# Finding the share of I replaced by H that gives NaI (rock salt) a wanted effective hole mass

Our aim is to tune the share of I replaced by H until the effective hole mass of NaI (rock salt) equals 0.72 mₑ within 0.03 mₑ, with every step computed using PBEsol in Quantum ESPRESSO. In answering it, we can draw only on calculations at 0, 50, 75 and 100 %, the settings at which runs are possible.

A first calculation at 75 % returns 1.28 mₑ. The value so far lies above the target. Since one run cannot show the direction to go, we try 50 % next and obtain 1.18 mₑ. Since the value moved toward the target but fell short, we go on to 0 % and obtain 0.74 mₑ. That is within the tolerance around the target of 0.72 mₑ, which brings the search to an end.

The runs described above are gathered in the table that follows, arranged in the order in which they were performed.

```
share replaced (%)  hole mass (mₑ)
75                            1.28
50                            1.18
0                             0.74
```